### Finding a crystal with a target effective electron mass among crystals of three elements

Suppose we need an effective electron mass of 0.63 mₑ, within 0.02 mₑ, and have 11 crystals of three elements to choose from. Using LAK in VASP 6.6.1, we calculate the effective electron mass of one candidate after another. All structures had first been relaxed with a separate method, r2SCAN.

Here is the band gap of each candidate, as found in earlier calculations.

<table>
<tr><th>candidate</th><th>structure</th><th>band gap (eV)</th></tr>
<tr><td>SrTiO3</td><td>cubic perovskite</td><td>2.450</td></tr>
<tr><td>GaInN2</td><td>Pmn2_1</td><td>1.008</td></tr>
<tr><td>ScB4N5</td><td>R3m</td><td>1.714</td></tr>
<tr><td>Al3Ga5C6</td><td>Pm</td><td>1.232</td></tr>
<tr><td>CsLaSe2</td><td>R-3m</td><td>2.620</td></tr>
<tr><td>Cs3As2I9</td><td>P-3m1</td><td>1.612</td></tr>
<tr><td>HfSnO4</td><td>P2_12_12</td><td>4.064</td></tr>
<tr><td>Sc2AlN3</td><td>C2/m</td><td>1.065</td></tr>
<tr><td>Zn4CdO5</td><td>I-4m2</td><td>0.911</td></tr>
<tr><td>MgSO4</td><td>Cmcm</td><td>6.716</td></tr>
<tr><td>ZrSnO4</td><td>C2</td><td>3.277</td></tr>
</table>

Earlier results show a rule for crystals of three elements: if the band gap is larger, the effective electron mass is mostly larger too. The choice follows this rule.

Starting with Sc2AlN3, we get an effective electron mass of 0.37 mₑ. This lies below the target. A crystal with a larger band gap comes next, namely Cs3As2I9 (1.612 eV), and the result is 0.25 mₑ. The result for Cs3As2I9 moved away from the target, against the rule of thumb, so band gap is not all that counts. We continue the search. Since the value is too low, the next candidate has a larger band gap: SrTiO3 with 2.450 eV, giving 0.63 mₑ. That matches 0.63 mₑ closely enough, and we have found our crystal.